Calculations with PBE in VASP are used to find the biaxial strain in the (100) plane that gives MnAl2Ni (P4/mmm) a volume per atom of 12.19 Å³, with a tolerance of 0.03 Å³. Runs are available at -4.5, -3, -1.5 and 0 % and at no intermediate or further settings.

A first run at -1.5 % results in 12.38 Å³.

So far the result is too high. From physics, stretching a crystal usually gives it more volume. Accordingly, -3 % was run next, and it gave 12.20 Å³. This meets the target within the tolerance. The search stops here, with two runs made in total.